Suppose we want a crystal with a shear modulus of 57 GPa, give or take 5 GPa, among 16 crystals of three elements. We calculate the shear modulus of the candidates one by one with PET-OMAD-S+D3(BJ), using UPET. For each candidate, the mean nearest-neighbour distance is known from previous calculations. These values are collected here.

| candidate | structure | mean nearest-neighbour distance (Å) |
|---|---|---|
| BaSeS | Cc | 2.578 |
| ZnSiN2 | P3m1 | 1.773 |
| Mg3Te2S | P3m1 | 2.581 |
| Sc6AlN7 | R-3m | 2.179 |
| CaTiO3 | cubic perovskite | 2.065 |
| Ga5SbAs4 | Cm | 2.443 |
| Ga2AsP | P-4m2 | 2.364 |
| YInN2 | I4_1/amd | 2.283 |
| W3MoO8 | P-6m2 | 2.026 |
| W2MoSi6 | C222 | 2.530 |
| Mg4AsCl5 | P-62m | 2.484 |
| AlGa2As3 | P3m1 | 2.428 |
| GaInAs2 | Pmn2_1 | 2.468 |
| Si5SnC6 | Cm | 1.888 |
| Zn4SeS3 | P3m1 | 2.311 |
| Hf2Si3C5 | P3m1 | 1.942 |

A useful guide here comes from earlier results for crystals of three elements. In these, a larger mean nearest-neighbour distance is mostly found together with a lower shear modulus, and we chose candidates accordingly. The calculation for Ga5SbAs4, the first candidate, gives 36 GPa. This is too low, so we next take a crystal with a smaller mean nearest-neighbour distance: Ga2AsP, whose mean nearest-neighbour distance is 2.364 Å. It gives 40 GPa. A linear estimate from the last two results points to a mean nearest-neighbour distance of roughly 2.028 Å. Among the crystals not yet calculated, W3MoO8 is nearest at 2.026 Å, and we obtain 59 GPa. We can stop here, since W3MoO8, at 59 GPa, is close enough to 57 GPa. The search took three runs.